### Search among molybdenum vacancies for a crystal with a given defect formation energy

Calculations with PET-OMat-S in UPET were run on one candidate at a time to find which of 8 molybdenum vacancies had a defect formation energy of 1.298 eV, within 0.050 eV.

The following values of maximum shift of a host atom, one per candidate, came from earlier calculations.

```
candidate  crystal structure                                      defect  max. shift of a host atom (Å)
MoN                   P6_3mc  Mo vacancy (site 2 of 2), cell of 31 atoms                           0.15
Nb4WMo5               P4/mmm  Mo vacancy (site 1 of 3), cell of 39 atoms                           0.03
W2MoSi6                 C222                Mo vacancy, cell of 35 atoms                           0.10
ZrMoTe8                 P422                Mo vacancy, cell of 39 atoms                           0.31
ZrMoN2                   P-6  Mo vacancy (site 2 of 3), cell of 35 atoms                           0.13
TaWMo5P7                P3m1  Mo vacancy (site 3 of 5), cell of 41 atoms                           0.09
TaWMo2P4                Amm2  Mo vacancy (site 2 of 2), cell of 23 atoms                           0.07
TiMoC2                  R-3m                Mo vacancy, cell of 27 atoms                           0.06
```

The choice was guided by earlier results for molybdenum vacancies: in most of them, a larger maximum shift of a host atom came with a lower defect formation energy. The Mo vacancy in TaWMo5P7 was calculated first and gave 2.462 eV. Being too high, the value called for a crystal with a larger maximum shift of a host atom. The Mo vacancy in MoN, at 0.15 Å, was chosen and gave 1.266 eV. Its result lay close enough to the target of 1.298 eV, so this was the crystal that was looked for.